Which of 13 crystals of space group Pa-3 has a Debye temperature of 335.84 K, within 10.00 K? The Debye temperature is calculated with PBEsol in VASP, one candidate at a time.

The following table gives the known mean atomic mass for every candidate.

| candidate | mean atomic mass (u) |
|---|---|
| CuSe2 | 74 |
| TiO2 | 27 |
| InAs | 95 |
| PtSe2 | 118 |
| RhSe2 | 87 |
| CoSe2 | 72 |
| GaP | 50 |
| RuSe2 | 86 |
| NiSe2 | 72 |
| AlP | 29 |
| AlSb | 74 |
| PdSe2 | 88 |
| FeTe2 | 104 |

Earlier results hold a useful trend for crystals of space group Pa-3. Their Debye temperatures mostly fall as their mean atomic masses rise, so a higher mean atomic mass points to a lower Debye temperature, and this guides the choice.

We start with AlSb and obtain 282.67 K.

The value falls short of the target. A crystal with a lower mean atomic mass is next, NiSe2 with 72 u, and it gives 337.15 K.

The match is within the tolerance, so the search over crystals is complete.